Search among crystals of space group P2/m for a target bulk modulus

Which of 11 crystals of space group P2/m has a bulk modulus of 64.9 GPa, within 8.0 GPa, is determined with MACE-MPA-0 in MACE, the bulk modulus being calculated for one candidate at a time. Values of the volume per atom, obtained in earlier calculations, are given for each candidate in the following table.

```
candidate,volume per atom (Å³)
HfTi2N3,10.4
LiZnGa2,16.0
MgCoPt2O4,11.1
ZrMo3N4,10.7
LiAu2Pt,16.5
Y6ScAlN8,13.6
Y6ScGaN8,13.8
FeCoNi,11.4
SrCaAl4Si4,21.8
Y6ScInN8,14.2
Fe3WSb4,18.7
```

Among crystals of space group P2/m, a lower bulk modulus is mostly seen where the volume per atom is larger, according to earlier results. This guides the selection.

For Y6ScGaN8, taken first, the bulk modulus is found to be 150.5 GPa.

As the value is too high, LiAu2Pt is calculated next, its volume per atom being larger at 16.5 Å³. The result is 114.4 GPa.

The result exceeds the target, and a candidate with a larger volume per atom is therefore chosen, namely Fe3WSb4 (18.7 Å³). It yields 103.8 GPa.

Too high a value is obtained, so the search moves to a larger volume per atom. For SrCaAl4Si4, with 21.8 Å³, the result is 60.6 GPa.

The crystal sought is thus found after four runs.